# A search among crystals of space group Pnma for a prescribed minimum direct gap

Calculations with PBEsol+D3(BJ), performed in GPAW 26.7.0 for one candidate at a time, are used to find which of 8 crystals of space group Pnma has a minimum direct gap of 3.589 eV to within 0.060 eV. The calculations were performed on structures that had been relaxed with PBEsol beforehand.

As a basis for the selection, the table lists the previously known mean atomic mass of each candidate.

```
candidate	mean atomic mass (u)
AlHSe2	46
SrH2	30
Li2HIO	32
AlHO2	15
AlHS2	23
CaH2	14
CsPbBr3	116
BaH2	46
```

The choice of candidates is guided by earlier results for crystals of space group Pnma, in which a higher mean atomic mass mostly accompanies a smaller minimum direct gap.

1. CsPbBr3 is calculated first. Its minimum direct gap is 2.825 eV.
2. The value is below the target. A lower mean atomic mass is therefore sought, and AlHSe2 (46 u) is calculated next, giving 2.048 eV.
3. For AlHSe2 the result departs from the target rather than approaching it. The mean atomic mass therefore cannot be the sole guide, and further candidates are examined. Since the result is too low, the search moves to a lower mean atomic mass. The candidate CaH2, whose mean atomic mass is 14 u, gives 3.552 eV.

It is thus the crystal that was sought, and the search ends here.